Which of 14 point defects in crystals that contain iridium has a substitution energy of -1.0 eV, within 0.1 eV? We calculate the substitution energy candidate by candidate with HSE06 in the unnamed code.

For each candidate, the change in volume per atom is known from earlier calculations. The table lists these values.

| candidate | crystal structure | defect | change in volume (%) |
|---|---|---|---|
| Zr2PtIr3Si4 | P-4m2 | Ti-doped, cell of 30 atoms | -0.57 |
| BaIrGe | P4/nmm | As-doped, cell of 48 atoms | -0.41 |
| TiIr3 | Cu3Au type | Ta-doped, cell of 32 atoms | 0.52 |
| BaGa6Ir | P4/mmm | La-doped, cell of 32 atoms | -1.67 |
| CuIrGeS4 | Imma | Si-doped, cell of 28 atoms | -1.14 |
| VIr3 | Cu3Au type | W-doped, cell of 32 atoms | 0.68 |
| LaGa2PtIr | Cmme | Sn-doped, cell of 30 atoms | 1.29 |
| NbIr | P4/mmm | Ta-doped, cell of 32 atoms | 0.11 |
| AlIr | CsCl type | Au-doped, cell of 32 atoms | 1.35 |
| IrGe4 | P3_121 | As-doped, cell of 30 atoms | -0.13 |
| Ti2Al2Cu2PtIr | P-4m2 | Si-doped, cell of 32 atoms | -0.50 |
| Ir5Sn7 | I4mm | Pt-doped, cell of 36 atoms | 0.37 |
| Ir | fcc | As-doped, cell of 36 atoms | 0.25 |
| Ir3Mo | P6_3/mmc | Pt-doped, cell of 24 atoms | 0.32 |

Earlier results indicate that, among point defects in crystals that contain iridium, the substitution energy is mostly higher when the change in volume per atom is larger. We let this guide the search.

1. For Sn-doped LaGa2PtIr, the first candidate, we obtain a substitution energy of 0.6 eV.
2. To lower the result, we pick As-doped IrGe4, whose change in volume per atom is smaller at -0.13 %. The calculation gives -0.2 eV.
3. A straight line through the two latest results points to a change in volume per atom near -1.55 %. Of the candidates left, La-doped BaGa6Ir (-1.67 %) fits best. It gives -1.0 eV.

The value meets the target of -1.0 eV within the tolerance, so this crystal is the one we want.